For BaSn2PbO6 (Amm2) we seek the biaxial strain in the (001) plane that brings its minimum direct gap to 2.79 eV, allowing a tolerance of 0.01 eV. The calculations are run with HSE06@PBE in GPAW 26.7.0. All geometries were taken from earlier relaxations with r2SCAN. We are restricted to the settings -1, -0.5, 0, +0.5 and +1 %, since runs are possible at these and at no others.

We begin at +1 % and obtain 2.67 eV.

With the first run made at a limit of the range and its value too low, settings on only one side are left for consideration. +0.5 % is selected next. The result is 2.73 eV.

From a linear estimate, about 0.00 % should hit the target. The closest available setting is 0 %, and its result is 2.78 eV.

That result is close enough to the target of 2.79 eV, and the search ends after three runs.